Calculations with PBEsol in GPAW were used to establish the pressure at which V2ZnO6 (C2/m) attained a lattice parameter c of 6.4909 Å, with a tolerance of 0.0100 Å. The grid of settings comprised 0, 2, 4, 6 and 8 GPa only.

The first run, at 0 GPa, gave 6.5686 Å.

The result was too high. It is known that pressure usually shortens the lattice parameters. The search therefore moved to 4 GPa, and this run gave 6.4408 Å.

From the last two points, a linear estimate put the target at roughly 2.4 GPa. The closest setting, 2 GPa, was used next and gave 6.4910 Å.

With this result inside the tolerance, the search ended.

All runs described above are listed in the table below in the order in which they were performed.

| pressure (GPa) | c (Å) |
|---|---|
| 0 | 6.5686 |
| 4 | 6.4408 |
| 2 | 6.4910 |